# Selection from crystals that contain ruthenium on the basis of density of states near the Fermi level

The task is to find which of 10 crystals that contain ruthenium has a density of states near the Fermi level of 0.19 states/eV per atom, to within 0.04 states/eV per atom. The density of states near the Fermi level is calculated for one candidate at a time with TPSS in Quantum ESPRESSO 7.5. Before these calculations, all structures had been relaxed using r2SCAN.

For guidance, the mean atomic mass of each candidate, already known, is tabulated below.

\begin{tabular}{lrr}
\hline
candidate & structure & mean atomic mass (u) \\
\hline
ZrHfTiRuN4 & P2/m & 59.33 \\
TaRu2 & P6\_422 & 127.70 \\
RuW3 & P2/m & 163.15 \\
Ni2PtRuSi4 & Pm & 65.73 \\
Ru2B3 & P6\_3/mmc & 46.91 \\
TiCo3Ru3Mo & P4mm & 77.98 \\
Ti2TaRu4W & P4/mmm & 108.10 \\
Al4NiPt2Ru & Cmmm & 82.23 \\
TiTaCo2Ru2 & Imm2 & 91.47 \\
Ti2RuSi2 & P4/mbm & 50.59 \\
\hline
\end{tabular}

Among crystals that contain ruthenium, a higher mean atomic mass has generally gone with a higher density of states near the Fermi level in earlier results, and the search is steered accordingly.

The first calculation, for RuW3, yields 0.86 states/eV per atom.

Being too high, this points towards a lower mean atomic mass. The candidate Ti2TaRu4W, with a mean atomic mass of 108.10 u, gives 1.20 states/eV per atom.

The result for Ti2TaRu4W does not follow the trend with mean atomic mass, so the mean atomic mass is clearly not all that counts. Since the value is too high, the search moves to a lower mean atomic mass and takes Ru2B3 (46.91 u), which yields 0.21 states/eV per atom.

That identifies the crystal sought. The search is complete after three runs.